Using optB86b-vdW in VASP 6.6.1, we look for a crystal with a volume per atom of 29.96 Å³, within 0.70 Å³, among 15 crystals of two elements. The candidates are calculated one by one.

The table below lists the mean atomic mass of each candidate, which is already known.

```
candidate   structure  mean atomic mass (u)
Al7Si          P4/mmm                 27.12
Nb3W5           Im-3m                149.74
SnAs        rock salt                 96.82
AlRh        CsCl type                 64.95
InTe              R3m                121.21
MoS2         P6_3/mmc                 53.36
InSe            P-6m2                 96.90
Sb2S3           P-3m1                 67.94
Mg3Bi2          P-3m1                 98.17
TiAs        NiAs type                 61.39
PbS         rock salt                119.63
TaCo3      Cu3Au type                 89.44
SnO2             Fddd                 50.24
MgO          wurtzite                 20.15
PtSn2        fluorite                144.17
```

For crystals of two elements, a higher mean atomic mass mostly goes with a larger volume per atom, according to earlier results. This helps us decide which candidate to try.

Our first run is for Sb2S3, which gives 24.76 Å³. Too low. Next is InSe, whose mean atomic mass is higher, at 96.90 u. Its result is 29.70 Å³. We have found it: InSe, with 29.70 Å³, after two runs.